Calculations with rev-vdW-DF2 in VASP are used to find the pressure at which HCl (I4mm) has a density of 1.88 g/cm³. A deviation of up to 0.02 g/cm³ is accepted. Only 0, 1, 2, 3 and 4 GPa are possible as settings for the runs.

The first run, at 3 GPa, gives 1.98 g/cm³. The current result is too high, and pressure raises the density. The search therefore continues with 1 GPa, which gives 1.75 g/cm³.

A straight line through the last two runs reaches the target at about 2.1 GPa. The nearest available setting is 2 GPa, which gives 1.88 g/cm³. This is within the tolerance. The search is complete.